# Screening crystals that contain lead by effective electron mass

The task is to find which of 8 crystals that contain lead has an effective electron mass of 0.29 mₑ, within 0.01 mₑ. The effective electron mass is calculated for one candidate at a time, with r2SCAN in the unnamed plane-wave code. The structures used here come from an earlier relaxation with PBEsol. For each candidate, the minimum direct gap is known from previous calculations. The table collects these values.

```
candidate       structure  minimum direct gap (eV)
CdPb3Te4             R-3m                    1.048
Pb3TeSeS             P3m1                    0.715
Ba3SrZr2Pb2O12       I4mm                    1.045
Ba2TiPbO6           Fm-3m                    2.077
Cu4PbP10              R3m                    1.065
Ba2PbAs2           Cmc2_1                    0.801
Pb2ClF3               R3m                    4.468
Hf2Pb3S7           I4/mmm                    1.548
```

Earlier results for crystals that contain lead show a trend. Those with a larger minimum direct gap mostly have a larger effective electron mass. This guides the choice. The rule applies only to crystals that contain lead.

A first calculation for Ba3SrZr2Pb2O12 gives 0.23 mₑ.

Too low. The next pick is Hf2Pb3S7, whose minimum direct gap is larger, at 1.548 eV. The result is 0.29 mₑ.

This is the crystal sought. The search is complete.